Finding the biaxial strain in the (0001) plane at which HfSnO4 (P-3m1) reaches a target volume per atom

The question here is at which biaxial strain in the (0001) plane the volume per atom of HfSnO4 (P-3m1) reaches 13.424 Å³, within 0.040 Å³. Calculations with PBE+D3(BJ) in VASP 6.6.1 are used to answer it. Within this work, runs are possible at -2, -1, 0, +1 and +2 % and at no other settings.

At 0 %, the first run yields 13.802 Å³.

It is known that stretching a crystal usually gives it more volume. With the present value too high, the next run therefore uses -2 %, which yields 13.429 Å³.

The search is complete after two runs, since -2 % gives 13.429 Å³, which meets the target.